## A target effective electron mass among crystals of 5 elements

Which of these 14 crystals of 5 elements reaches an effective electron mass of 1.5 mₑ? A miss of up to 0.1 mₑ is allowed. We compute the effective electron mass of one candidate after another, using LDA in GPAW. Each candidate's minimum direct gap is already known from earlier work. Here they are.

| candidate | structure | minimum direct gap (eV) |
|---|---|---|
| SrCaZrTiO6 | P-42c | 2.848 |
| NaZnCO3F | P-6m2 | 2.177 |
| YTaSiGeO8 | I-4m2 | 3.773 |
| KBaZrNbO6 | F-43m | 2.324 |
| ZrHf2Si2SnO12 | C2 | 3.839 |
| HfSiGePbO8 | P-1 | 1.387 |
| LuTaSiGeO8 | I-4m2 | 3.650 |
| TaAlSiGeO8 | I-4m2 | 4.070 |
| Cs2Cd2Sb2SeS5 | Cm | 1.266 |
| Sc4ZrHfSi2O14 | Cm | 4.687 |
| ZrHfIn4Si2O14 | Cm | 2.869 |
| HfSiGeSnO8 | P-1 | 2.290 |
| SrHfTiPbO6 | F-43m | 2.615 |
| Sr2ZrSnS2O4 | I4/m | 3.047 |

For crystals of 5 elements, earlier results link minimum direct gap and effective electron mass. Where the minimum direct gap is larger, the effective electron mass is mostly larger too. That steers the search. First up is HfSiGePbO8, with a result of 0.3 mₑ. The result is below the target. We move to LuTaSiGeO8, with a larger minimum direct gap of 3.650 eV. Its result is 1.4 mₑ. This crystal meets the target of 1.5 mₑ. The search is complete.